# Tuning the mean nearest-neighbour distance of ZnCu2GeSe4 (I-4) by biaxial strain in the (001) plane

At which biaxial strain in the (001) plane does the mean nearest-neighbour distance of ZnCu2GeSe4 (I-4) reach 2.388 Å, within 0.001 Å? Calculations with PBEsol in GPAW 26.7.0 answer this. No settings other than -2.25, -1.5, -0.75 and 0 % are available for runs.

First run at 0 %: 2.392 Å.

The current value is too high. It is known that stretching a crystal usually moves its atoms apart. The next setting is therefore -1.5 %, giving 2.384 Å.

A linear estimate through the last two results gives about -0.75 %. Nearest available is -0.75 %: 2.388 Å.

That is close enough to the target, so the search stops here.

The runs, in the order in which they were carried out, are as follows.

| strain (%) | mean nearest-neighbour distance (Å) |
|---|---|
| 0 | 2.392 |
| -1.5 | 2.384 |
| -0.75 | 2.388 |